**Which of the crystals that contain lead reaches a wanted formation energy**

Here I try to find, out of 12 crystals that contain lead, one whose formation energy is −0.3977 eV/atom within 0.0900 eV/atom. Each candidate is calculated separately with PBEsol in VASP.

The volume per atom of each candidate is known from earlier calculations and is listed below.

| candidate | structure | volume per atom (Å³) |
|---|---|---|
| CaTi2PbO6 | Imm2 | 11.632 |
| PdPb4 | Ccce | 26.871 |
| CaZn2Pb2 | P4/nmm | 24.972 |
| SiGeSnPbO8 | P2 | 10.545 |
| Cs2SnPbBr3Cl3 | Cmmm | 37.008 |
| HfSnPb2O6 | P4/mmm | 13.695 |
| Pd8SiPb3 | P-6m2 | 16.769 |
| ZrPbBi2O6 | Pmm2 | 17.159 |
| SiPbB2O6 | R-3 | 10.370 |
| La8SnPb5 | I-4 | 33.073 |
| CdPb2 | I4/mmm | 27.295 |
| HgPbSe2 | R-3m | 25.498 |

My choice was guided by earlier results for crystals that contain lead. In these, a larger volume per atom mostly comes with a higher formation energy.

For PdPb4, the first candidate, I get −0.1259 eV/atom.

Too high, so next comes CaZn2Pb2 with a smaller volume per atom of 24.972 Å³, giving −0.1292 eV/atom.

The result is too high. I move to a smaller volume per atom and try ZrPbBi2O6 (17.159 Å³), which gives −1.7197 eV/atom.

The search ends here with no match. Judging by what I have computed and by the rule I followed, the volume per atom should lie between 17.159 Å³ and 24.972 Å³. Among the candidates I have not yet tried, none lies there. Of all the crystals I did compute, CaZn2Pb2 came closest, with −0.1292 eV/atom.